Calculations with PBE in CP2K were used to find the strain along [001] under uniaxial stress at which CaO (rock salt) attains a density of 3.219 g/cm³, within 0.005 g/cm³. Results can be obtained at -1.5, 0, +1.5 and +3 %, and at no other settings.

The search was begun at 0 %, where 3.257 g/cm³ was obtained.

The result up to this point was too high. This, together with the fact that stretching a crystal usually lowers its density, led to +1.5 % being calculated next, and 3.229 g/cm³ was obtained.

The change was in the correct direction but insufficient. A run at +3 %, further along, gave 3.202 g/cm³.

No setting was found to meet the target. Results for +1.5 % and +3 %, which are adjacent among the available settings, enclose 3.219 g/cm³, yet both lie outside the tolerance. Linear interpolation places the target near +2.1 %. The closest result, 3.229 g/cm³, was obtained for +1.5 %.